Target: a volume per atom of 38.691 Å³ for In2Te3 (Imm2), within 0.030 Å³, reached by adjusting the strain along [001] under uniaxial stress. Method: PBE, in the unnamed code. The possible settings for a run are limited to 0, +1, +2 and +3 %, so the answer has to be found among these values.

We begin at 0 %, which yields 38.248 Å³. The present result is too low, and stretching a crystal usually gives it more volume. This points to +1 % as the next setting. There the value comes out at 38.460 Å³. A straight line through the last two runs reaches the target at about +2.1 %. The nearest available setting is +2 %, which gives 38.687 Å³. With this the target of 38.691 Å³ is met within the tolerance, and the search is complete.